Identification of a crystal with a specified effective hole mass among crystals of space group Imm2

Among 15 crystals of space group Imm2, a crystal is sought whose effective hole mass is 0.426 mₑ, to within 0.050 mₑ. For this purpose the effective hole mass is calculated candidate by candidate with PBE using VASP. For each candidate, the band gap has already been calculated. The values are given below.

| candidate | band gap (eV) |
|---|---|
| MnCd4Te5 | 0.463 |
| Si5Ge | 0.584 |
| Zn3Cd4Te7 | 0.663 |
| MgZn6CdO8 | 0.864 |
| YScAl3N5 | 1.069 |
| Al4GaAs5 | 1.364 |
| Ga2In3P5 | 0.692 |
| Al7As6P | 1.447 |
| MgZn2Hg2S5 | 0.977 |
| Zn3TeSe2 | 0.897 |
| Mg4Zn3O7 | 2.085 |
| Ga7AsP6 | 1.276 |
| AlB4Sb2As3 | 0.547 |
| Si2GeSnO8 | 2.220 |
| Ga5AsP4 | 1.216 |

Among crystals of space group Imm2, earlier results indicate that the effective hole mass is mostly larger where the band gap is larger. The candidates are selected with this in mind.

1. For the first candidate, Zn3TeSe2, the calculation gives 0.194 mₑ.
2. To raise the result, a crystal with a larger band gap is required, and YScAl3N5, with 1.069 eV, is selected. It gives 0.404 mₑ.

With this, the crystal that was sought has been found.